Finding a target ionisation energy within sheets that contain cadmium

Using r2SCAN+D3(BJ) in GPAW, I calculate the ionisation energy of 13 sheets that contain cadmium one at a time until one gives 7.53 eV within 0.20 eV. The table gives the band gap of each candidate, taken from earlier calculations.

<table>
<tr><th>candidate</th><th>form</th><th>band gap (eV)</th></tr>
<tr><td>CdH2O2</td><td>2 layers</td><td>2.61</td></tr>
<tr><td>CdGeBr6</td><td>2 layers</td><td>1.79</td></tr>
<tr><td>MgCdH4O4</td><td>2 layers</td><td>3.14</td></tr>
<tr><td>MgCd2Cl6</td><td>single layer</td><td>4.89</td></tr>
<tr><td>ZnCdH4O4</td><td>single layer</td><td>2.87</td></tr>
<tr><td>CdMoTeO6</td><td>single layer</td><td>3.53</td></tr>
<tr><td>Cd2I3Cl</td><td>3 layers</td><td>2.48</td></tr>
<tr><td>ZnCdBr2Cl2</td><td>single layer</td><td>4.23</td></tr>
<tr><td>Zn3CdCl8</td><td>single layer</td><td>5.09</td></tr>
<tr><td>CdBr2</td><td>parallel, Br over a deeper Br</td><td>3.74</td></tr>
<tr><td>CaCdCl4</td><td>single layer</td><td>4.85</td></tr>
<tr><td>CdI2</td><td>3 layers</td><td>2.76</td></tr>
<tr><td>CdCl2</td><td>4 layers</td><td>4.28</td></tr>
</table>

In earlier results for sheets that contain cadmium, the ionisation energy mostly rises with the band gap, so a larger band gap points to a higher ionisation energy. I picked candidates on that basis. Starting with Zn3CdCl8, I obtain an ionisation energy of 8.16 eV. That is too high, so I take a crystal with a smaller band gap next: CaCdCl4, with 4.85 eV. It gives 8.42 eV. The result for CaCdCl4 moved away from the target, against the rule of thumb, so the band gap is not all that counts. I continue the search. To bring the value down, I pick CdCl2, with a smaller band gap (4.28 eV), and get 8.31 eV. Too high, so next comes CdBr2 with a smaller band gap of 3.74 eV, giving 7.57 eV. So this crystal is the one I was looking for, found after four runs.